Finding the strain along [100] under uniaxial stress at which ScTaO4 (I-4m2) reaches a wanted uniaxial stress

At which strain along [100] under uniaxial stress does the uniaxial stress of ScTaO4 (I-4m2) reach −4.8 GPa, within 0.9 GPa? We answer this with AM05 calculations in SIESTA. Runs can be performed at -3, -1.5, +1.5 and +3 %, but not at any intermediate setting.

A first run at −3 % gives −9.4 GPa. Because more stretching needs more tensile stress, a value that is too low points toward +1.5 %. That run gives 4.7 GPa. Fitting a straight line to the last two runs gives about −1.5 %. Running at −1.5 %, the nearest setting, yields −4.6 GPa. That result meets the target of −4.8 GPa within the tolerance, and we stop after three runs.

All the runs described above appear in the following table, in the order in which they were made.

```
strain (%)  uniaxial stress (GPa)
−3                           −9.4
1.5                           4.7
−1.5                         −4.6
```